Search over 9 crystals of three elements for a volume per atom of 22.7 Å³, within 0.4 Å³. Method: PBEsol. Program: GPAW 26.7.0. One candidate per run.

Candidates and their known mean atomic mass:

| candidate | mean atomic mass (u) |
|---|---|
| Si3GeO8 (C2) | 23.74 |
| MgAgP (half-Heusler) | 54.38 |
| YMo4N5 (P4/mmm) | 54.27 |
| NaTiO2 (R-3m) | 25.71 |
| CdRuAs2 (R3m) | 90.83 |
| In3BrO4 (P4/mmm) | 61.04 |
| ZnPbS2 (Cm) | 84.17 |
| Ge5Te3S2 (Cm) | 81.01 |
| Ta2AsP (P-6m2) | 116.95 |

Earlier results for crystals of three elements show that a higher mean atomic mass mostly goes with a larger volume per atom. This guides the choice.

In3BrO4 is calculated first. It gives 15.7 Å³.

This is too low. The next candidate is CdRuAs2, whose mean atomic mass is higher, at 90.83 u. It gives 23.0 Å³.

That matches 22.7 Å³. Search done after two runs.